The task is to find, among 11 films with (110) faces, one with an electron affinity of 3.34 eV, to within 0.06 eV. Each candidate is calculated separately with PBE in VASP 6.6.1. Before these calculations, the structures had been relaxed with another method, PBEsol.

For each candidate, the band gap is already known from previous calculations:

| candidate | crystal structure | film | band gap (eV) |
|---|---|---|---|
| SrTe(110) | rock salt | 14.0 Å | 1.5 |
| SiGe(110) | zinc blende | 21.5 Å, H-capped | 0.8 |
| SrF2(110) | – | 8 Å, Sr at the surface | 5.6 |
| ZrGeTe4(110) | Cmc2_1 | 11.5 Å | 0.5 |
| CdTe(110) | zinc blende | 4.6 Å | 2.0 |
| GaCuSe2(110) | I-42d | 4.0 Å | 1.9 |
| CaTe(110) | – | 9 Å, Ca at the surface | 1.6 |
| PbTe(110) | rock salt | 11.5 Å | 0.3 |
| CdS(110) | zinc blende | 6.2 Å | 1.8 |
| PbSe(110) | rock salt | 17.5 Å | 0.7 |
| ZnTe(110) | zinc blende | 8.6 Å | 1.9 |

For films with (110) faces, previous results suggest a simple guide: where the band gap is larger, the electron affinity is mostly smaller. The candidates are picked with this in mind.

The first candidate is GaCuSe2(110), with an electron affinity of 3.67 eV. The value is too high. A larger band gap should help, so CdTe(110) (2.0 eV) is next. Its result is 3.31 eV. This is close enough to 3.34 eV, so this crystal is the answer to the search.